This workflow searches for the pressure that brings the volume per atom of MoSi2 (I4/mmm) to 13.153 Å³ (tolerance 0.030 Å³). Each run is an MS2 calculation in GPAW. The workflow supports runs at the following settings only: 0, 4, 8 and 12 GPa.

The first run, at 12 GPa, gives 12.750 Å³. At this point the result is too low. It is known that pressure lowers the volume per atom, so the search moves to 4 GPa, obtaining 13.168 Å³. This meets the target of 13.153 Å³ within the tolerance, which concludes the search. An interpolation between the runs puts the exact target of 13.153 Å³ at roughly 4.29 GPa.